Which of 12 crystals of space group Pm that contain sulfur has a density of 7.51 g/cm³, within 0.20 g/cm³? We calculate the density for one candidate at a time, with MACE-MPA-0 in MACE. The mean atomic mass is already known for every candidate. The table lists it.

| candidate | mean atomic mass (u) |
|---|---|
| La8Se3S3N4 | 83 |
| Cd4Te2SeS | 102 |
| Ca4Zr3HfS12 | 50 |
| Zn4Te2SeS | 78 |
| MgCdHg2Te3S | 119 |
| Zn4TeSe2S | 72 |
| Pb8Se5S3 | 134 |
| Hg4Te2SeS | 146 |
| MgMnCd2S4 | 54 |
| Sn2Pb2Te2SeS | 127 |
| Mg4TeSe2S | 52 |
| Ca4Se3SO12 | 31 |

Earlier results for crystals of space group Pm that contain sulfur show a pattern. Those with a higher mean atomic mass mostly have a higher density. We use this to choose the next candidate. The first candidate is Zn4TeSe2S. Its density comes out as 4.97 g/cm³. The value is below the target. Next comes Pb8Se5S3, whose mean atomic mass is higher at 134 u. The result is 7.63 g/cm³. This crystal meets the target of 7.51 g/cm³. The search ends after two runs.